MnNiP (P-62m): density of states near the Fermi level against biaxial strain in the (0001) plane

For MnNiP (P-62m), the density of states near the Fermi level should be 0.556 states/eV per atom, within 0.008 states/eV per atom. Which biaxial strain in the (0001) plane gives this? PBE calculations in the unnamed code are used to find out. Runs are possible only at -1.6, -0.8, 0, +0.8 and +1.6 %.

The calculation at 0 % comes first. It gives 0.635 states/eV per atom. Too high. One point cannot show the direction. We try +0.8 % and get 0.673 states/eV per atom. A linear estimate from the last two runs gives about -1.66 %. The closest setting we can use is -1.6 %. The result is 0.559 states/eV per atom. The result is close enough to 0.556 states/eV per atom. The search ends after three runs.